Goal: find the pressure at which the minimum direct gap of BN (zinc blende) equals 8.96 eV to within 0.02 eV. Method: PBEsol calculations in Quantum ESPRESSO. For this question, the set of allowed settings is fixed: 0, 5, 10 and 20 GPa.

We start at 0 GPa. The result is 8.80 eV. The result of the first run, made at the edge of the range of settings, was below the target. This leaves settings on one side only. Of these, 10 GPa is run next, with the result 8.92 eV.

Continuing in the same direction, we run at 20 GPa. The result is 9.02 eV. Settings 10 GPa and 20 GPa bracket the target of 8.96 eV, yet both results lie outside the tolerance, and no setting exists between them. The best available result is therefore 8.92 eV, obtained with 10 GPa. Drawing a straight line between the two results gives about 14.0 GPa as the point where the target would be reached.